The question is at which biaxial strain in the (11-20) plane the mean nearest-neighbour distance of Si3Ge (P-6m2) reaches 2.376 Å, within 0.001 Å. I answered it with PBEsol calculations in GPAW. Keep in mind that runs are only possible at -0.75, 0, +0.75 and +1.5 %, so the answer has to be one of those settings.

The first setting tried is -0.75 %, which gives 2.357 Å. The current value is too low, and stretching a crystal usually moves its atoms apart. That makes 0 % the sensible next step. It gave 2.369 Å. From the last two runs, a linear estimate gives about +0.44 %. The next run is at +0.75 %, the closest setting available, and it gives 2.376 Å. That's within the tolerance, so the search is done.

Below is the full list of runs, in the same order as they were carried out.

\begin{tabular}{lr}
\hline
strain (\%) & mean nearest-neighbour distance (Å) \\
\hline
-0.75 & 2.357 \\
0 & 2.369 \\
0.75 & 2.376 \\
\hline
\end{tabular}